The biaxial strain in the (0001) plane at which MgZnO2 (P3m1) reaches a target longitudinal speed of sound

Using PBEsol in Quantum ESPRESSO, we determine the biaxial strain in the (0001) plane at which MgZnO2 (P3m1) attains a longitudinal speed of sound of 6.75 km/s, to within 0.01 km/s. We compute this quantity only at -1.5, -0.75, 0, +0.75 and +1.5 %.

The search begins at −0.75 %, which yields 6.70 km/s.

This is too low, and a single run does not show which way to go, so we add a second run at −1.5 %, which gives 6.75 km/s. This result lies within the tolerance, and the search ends.